Here the question is which crystal among 9 films with (100) faces that contain palladium reaches a net spin moment per atom of 0.26 μB, within 0.05 μB. We calculate the net spin moment per atom candidate by candidate with PBEsol in Quantum ESPRESSO.

Earlier calculations already give the mean nearest-neighbour distance for each candidate, as listed in the following table.

```
candidate       crystal structure                    film  mean nearest-neighbour distance (Å)
Ni3AuPd(100)                    –  7 Å, Au at the surface                                 2.49
Ni3Pd2(100)                     –  7 Å, Pd at the surface                                 2.48
VPd3(100)                  I4/mmm                   7.6 Å                                 2.58
Co3Pd(100)                   Imm2                   6.4 Å                                 2.39
InNi3Pd(100)                    –  7 Å, In at the surface                                 2.52
CoAu3Pd(100)                    –  8 Å, Co at the surface                                 2.64
Ni3PdPt(100)                    –  7 Å, Pt at the surface                                 2.49
Co6Pd(100)                   C2/m                  11.8 Å                                 2.38
SrFePdGe2(100)              I-4m2                   4.2 Å                                 2.54
```

Since earlier results for films with (100) faces that contain palladium show that those with a larger mean nearest-neighbour distance mostly have a smaller net spin moment per atom, we let the mean nearest-neighbour distance guide our choice. The calculation for Ni3AuPd(100), our first candidate, yields 0.50 μB. Since we are above the target, the next candidate should have a larger mean nearest-neighbour distance. We choose SrFePdGe2(100), whose mean nearest-neighbour distance is 2.54 Å, and get 0.44 μB. The result lies above the target. Following the rule of thumb, we pick a crystal whose mean nearest-neighbour distance is larger, namely VPd3(100) (2.58 Å), and obtain 0.23 μB. This crystal is therefore the one we were looking for, and the search ends here.